This entry seeks the biaxial strain in the (001) plane at which ZnCdHgTe3 (Imm2) has an in-plane stress of 1.2 GPa. A deviation of 0.1 GPa is accepted. The runs use PBEsol in SIESTA. Only the settings -3, -1.5, +1.5 and +3 % are available for runs.

Starting at +1.5 % gives a value of 0.6 GPa. The value so far is too low. It is known that more stretching needs more tensile stress. The next setting is chosen on the side this points to. That setting is +3 %. It gives 1.1 GPa. The tolerance is met. The search is complete after two runs.